The question is which biaxial strain in the (100) plane brings the density of Si3Ge (P-4m2) to 3.093 g/cm³, within 0.009 g/cm³. It is answered with PBEsol in VASP. The data set covers 0, +1.2, +2.4 and +3.6 % and no other settings.

The search begins at 0 %, with a result of 3.156 g/cm³. The value so far is too high. Since stretching a crystal usually lowers its density, the next run uses +2.4 %. It gives 3.042 g/cm³. The last two runs give a linear estimate of about +1.3 %. The next run is at +1.2 %, the nearest available setting. It gives 3.099 g/cm³. That is within the tolerance. In total the search took three runs.